The task is to pick out, from 12 crystals of space group Cm, a crystal whose effective electron mass is 0.795 mₑ within 0.060 mₑ. Each candidate is calculated in turn with LDA, using the unnamed code.

From earlier calculations, the minimum direct gap of each candidate is already known. Here they are:

| candidate | minimum direct gap (eV) |
|---|---|
| Ti2SnPb3O9 | 2.56 |
| Mg2HgSeS2 | 1.50 |
| Mg2CdHg2Te3S2 | 0.35 |
| La3ScO6 | 3.60 |
| ZnBe5O6 | 4.59 |
| Zn2HgSeS2 | 0.69 |
| La3LuO6 | 3.87 |
| La2YScO6 | 3.48 |
| La3YO6 | 3.90 |
| Be5CdO6 | 2.55 |
| ScAlIn2O6 | 2.55 |
| ZrTi2Pb3O9 | 2.42 |

The choice was guided by earlier results for crystals of space group Cm, where those with a larger minimum direct gap mostly had a larger effective electron mass.

1. Starting with La3ScO6, the result was 2.537 mₑ.
2. The value is too high, so the next choice was Mg2CdHg2Te3S2, whose minimum direct gap is smaller at 0.35 eV. It came out at 0.073 mₑ.
3. A straight line through the last two results puts the target at a minimum direct gap of about 1.30 eV. Of the candidates left, Mg2HgSeS2 comes nearest, at 1.50 eV, and it gave 0.177 mₑ.
4. Too low, so the search moved to a larger minimum direct gap. The next candidate, Ti2SnPb3O9 with 2.56 eV, gave 1.205 mₑ.
5. A linear estimate from the last two results points to a minimum direct gap of about 2.14 eV. I took ZrTi2Pb3O9, the nearest of those left with 2.42 eV, and got 0.787 mₑ.

Since that is close enough to 0.795 mₑ, this crystal is the one the search was meant to find, and the search ends after five runs.